Using PBE in FLEUR MaX-R8.1, the pressure was adjusted from run to run to bring the minimum direct gap of ScInN2 (R-3m) to 2.84 eV, within 0.01 eV. Structures were taken as relaxed with PBEsol prior to the calculations reported here. The available settings are limited to 0, 2, 4 and 6 GPa.

Starting at 0 GPa, the value obtained is 2.60 eV. An undershoot at the very first run, which used the outermost setting, leaves a single direction open. Moving one step in that direction, to 2 GPa, gives 2.68 eV.

On a straight-line estimate the target falls at about 6.0 GPa, so the next run is at the nearest setting, 6 GPa. It gives 2.84 eV. This is within the tolerance of the target, so the search ends here.

The table below lists every run described above, in the order in which they were carried out.

| pressure (GPa) | minimum direct gap (eV) |
|---|---|
| 0 | 2.60 |
| 2 | 2.68 |
| 6 | 2.84 |